We search 9 crystals that contain cadmium for one with an effective electron mass of 0.108 mₑ to within 0.008 mₑ. Candidates are calculated one after another using PW91 in GPAW 26.7.0. The calculations start from structures that had been relaxed with r2SCAN. The table below lists the band gap of the candidates, as obtained in earlier calculations.

| candidate | structure | band gap (eV) |
|---|---|---|
| Mg3ZnCd4Te5Se3 | Pm | 0.91 |
| CdSnO2 | P2_1/m | 0.57 |
| MgZn3Cd4Te5Se3 | Pm | 0.68 |
| CaMg2CdS4 | Cm | 2.50 |
| MgZnCd4S6 | P3m1 | 1.37 |
| Zn2Cd2HgTe5 | Cm | 0.44 |
| CaMg2CdSe4 | Cm | 1.93 |
| Mg4Cd4Te5Se3 | Pm | 1.10 |
| Zn4Cd4Te5Se3 | Pm | 0.58 |

The choice of the next candidate follows a tendency seen in earlier results for crystals that contain cadmium, where a larger band gap mostly goes with a larger effective electron mass. The search begins with Zn2Cd2HgTe5. Its effective electron mass is 0.044 mₑ. The value falls short of the target, so we turn to a larger band gap and calculate Mg3ZnCd4Te5Se3 (0.91 eV), which yields 0.105 mₑ. The search thus ends with this crystal, which meets the target within the tolerance.